**Finding the pressure that sets the change in volume per atom of TiCoCu2 (P4mm)**

This search finds the pressure for which the change in volume per atom of TiCoCu2 (P4mm) equals -2.447 % within 0.100 %. Calculations: PBEsol, VASP. The available settings are 1.5, 3, 4.5 and 6 GPa. No other settings can be run.

We start at 3 GPa. The result is -1.644 %.

That is too high. We need a second point to see the trend and choose 1.5 GPa. The result is -0.845 %.

From the last two runs, a straight line hits the target at roughly 4.5 GPa. At 4.5 GPa, the closest setting, the result is -2.416 %.

This is within the tolerance, so the search ends.